Problem: which of 10 crystals that contain gallium has a mean nearest-neighbour distance of 2.377 Å within 0.030 Å? The mean nearest-neighbour distance is calculated one candidate at a time with PBEsol in Quantum ESPRESSO.

For every candidate the mean atomic mass is available in advance:

| candidate | structure | mean atomic mass (u) |
|---|---|---|
| Al2GaCu2 | P3m1 | 50 |
| Ga3InC6N12 | R3 | 26 |
| AlGa2P3 | Imm2 | 43 |
| AlGaAsN | P3m1 | 46 |
| AlGaAsP | Cm | 51 |
| AlGaBi2Sb4 | I-42m | 125 |
| VGaS4 | Cmcm | 41 |
| Sc2GaInN4 | P4mm | 41 |
| Sc2AlGa3P3N3 | Cm | 38 |
| GaInBi2 | P-4m2 | 151 |

Among crystals that contain gallium, a higher mean atomic mass has in earlier results mostly gone with a larger mean nearest-neighbour distance. The choice of candidates follows this rule.

1. Calculation begins with Al2GaCu2, which gives 2.450 Å.
2. The value is above the target, which calls for a lower mean atomic mass. AlGa2P3, at 43 u, gives 2.358 Å.

This is the crystal sought. The search is complete after two runs.